This section describes a search among 15 films that contain indium for a surface energy of 0.464 J/m², with a tolerance of 0.070 J/m². Calculations are performed with PBE in VASP, one candidate at a time. Values of mean nearest-neighbour distance from earlier calculations are given for each candidate in the following table.

```
candidate          crystal structure    film  mean nearest-neighbour distance (Å)
ScInCu2(110)                 Heusler   6.8 Å                               2.7615
InCuTe2(11-20)                  P3m1   8.8 Å                               2.6232
GaIn2As2P(100)                 I-4m2   8.4 Å                               2.5268
In2Ge2O7(110)                   C2/m  15.9 Å                               1.8427
AlIn2As3(010)                     Cc   6.4 Å                               2.5332
Y2ScInN4(010)                     Cm   6.8 Å                               2.1522
YScIn2N4(010)                   C2/m   8.4 Å                               2.2331
ScGaInN3(100)                 P2_1/m  16.7 Å                               2.1413
Al3GaIn2N6(10-10)               P31m   4.9 Å                               1.8998
InAs(010)                  rock salt  12.3 Å                               2.7863
In2SbP(11-20)                   P3m1   4.4 Å                               2.5945
InAlN2(11-20)                   P3m1   8.3 Å                               1.9308
MgIn2N2(11-20)                  R-3m  10.0 Å                               2.1718
InAuTeSe(11-20)                  R3m   9.1 Å                               2.6209
ScInCdO4(11-20)                  R3m   5.2 Å                               2.0624
```

Among films that contain indium, earlier results show that the surface energy is mostly lower where the mean nearest-neighbour distance is larger. The candidates are chosen with this in mind.

For ScInCu2(110), the first candidate, the calculated surface energy is 1.254 J/m².

This result is above the target, so a crystal with a larger mean nearest-neighbour distance is taken next: InAs(010), whose mean nearest-neighbour distance is 2.7863 Å. It gives 0.461 J/m².

This crystal is therefore accepted as the one looked for, and the search is concluded.